## Finding the biaxial strain in the (001) plane that gives MgAl2O4 (spinel) its wanted mean nearest-neighbour distance

Calculations with rigid-ion Morse in LAMMPS tell us at which biaxial strain in the (001) plane the mean nearest-neighbour distance of MgAl2O4 (spinel) equals 1.9055 Å within 0.0008 Å. The available runs use -1.5, -1, -0.5 and 0 %, and nothing lies in between.

The search begins at 0 %, which gives 1.9168 Å. So far the value is too high. We know that stretching a crystal usually moves its atoms apart. This points to −0.5 % as the next setting, and it yields 1.9113 Å. A linear estimate gives about −1.03 %. Since −1 % is the nearest available setting, we run it and get 1.9057 Å. The search ends here, since the result matches 1.9055 Å within the tolerance.